Identification of a crystal with the required effective hole mass among crystals of space group P-6m2

Which of 10 crystals of space group P-6m2 has an effective hole mass of 0.541 mₑ, within 0.070 mₑ? Candidates are calculated one after another with GLLB-SC in GPAW 26.7.0. Structures relaxed beforehand with rev-vdW-DF2 were used. Values of minimum direct gap already calculated for the candidates are collected in the following table.

\begin{tabular}{lr}
\hline
candidate & minimum direct gap (eV) \\
\hline
WMoS4 & 1.82 \\
BAs & 1.16 \\
WMoTe2Se2 & 1.04 \\
SnPb3Br8 & 4.18 \\
W3MoTe8 & 1.18 \\
B2PN & 0.71 \\
ZnSnS2 & 1.43 \\
Cd3SnBr8 & 3.03 \\
WMoSe4 & 1.65 \\
Ga2PCl & 2.07 \\
\hline
\end{tabular}

In choosing among the candidates, use is made of the observation that, for crystals of space group P-6m2, a larger minimum direct gap mostly goes with a larger effective hole mass.

Cd3SnBr8 is calculated first, giving 1.874 mₑ.

This is too high, so a crystal with a smaller minimum direct gap is taken next: BAs, with 1.16 eV. It gives 0.322 mₑ.

From a straight line through the two latest results, a minimum direct gap of about 1.42 eV is expected. Of the remaining crystals, ZnSnS2 (1.43 eV) is nearest, giving 0.507 mₑ.

The search among the crystals ends here, since this one fulfils the condition.